Target: a density of 2.9 g/cm³ for Li3PS4 (I-42m), within 0.1 g/cm³. Setting to vary: share of S replaced by Se. Each value is calculated with LDA in the unnamed plane-wave code. Only 0, 25, 50, 75 and 100 % can be used as settings.

We start at 25 %. The result is 2.5 g/cm³. Too low. With one point the direction is unclear. A second run at 0 % gives 2.0 g/cm³. The linear estimate from the last two runs is about 45 %. We take 50 %, the closest available setting. The result is 2.9 g/cm³. The target of 2.9 g/cm³ is met at 50 %, with 2.9 g/cm³.